We searched for the biaxial strain in the (0001) plane at which the c-axis lattice thermal conductivity at 300 K of AlInAsP (P3m1) equals 28.34 W/(m K) to within 0.20 W/(m K). All runs used PET-MAD-S 1.6 as implemented in UPET. No setting other than -1.2, 0, +1.2 and +2.4 % is accessible to the calculations.

The first run, at 0 %, gave 29.88 W/(m K). The result exceeded the target. A second run at +2.4 % was needed to see which way to move, and it gave 26.53 W/(m K). A linear estimate from the last two runs places the target near +1.1 %. We used the nearest available setting, +1.2 %, and obtained 28.31 W/(m K). This meets the tolerance. In total, the search required three runs.

The table below lists all runs described above in the order in which they were performed.

| strain (%) | c-axis lattice thermal conductivity at 300 K (W/(m K)) |
|---|---|
| 0 | 29.88 |
| 2.4 | 26.53 |
| 1.2 | 28.31 |